### Exercise: adjusting the strain along [100] under uniaxial stress to set the uniaxial stress of CuAg5Sn2 (Pmm2)

Using UPET 0.3.1 with PET-MAD-S 1.6, we search for the strain along [100] under uniaxial stress at which the uniaxial stress of CuAg5Sn2 (Pmm2) equals -1.975 GPa within 0.200 GPa. The set of available settings is limited to -2.4, -1.2, +1.2 and +2.4 %.

A first run at +2.4 % yields 1.476 GPa.

Our value is too high. It is known that more stretching needs more tensile stress, so the search continues with +1.2 %. This gives 0.782 GPa.

A straight line through the last two runs reaches the target at about -3.6 %. The nearest available setting is -2.4 %, which gives -1.892 GPa.

This is within the tolerance, so the search stops here.